Calculations with PET-MAD-S 1.6 in UPET 0.3.1 are used to locate the biaxial strain in the (0001) plane at which Ge7C (P3m1) has a mean nearest-neighbour distance of 2.2876 Å, within 0.0020 Å. Calculations are available only at -1.6, -0.8, 0, +0.8 and +1.6 %.

The first run, at 0 %, gives 2.2780 Å. So far the value is too low. It is known that stretching a crystal usually moves its atoms apart. The next run accordingly used +0.8 % and obtained 2.2868 Å. This satisfies the tolerance around the target 2.2876 Å, and the search concludes after two runs.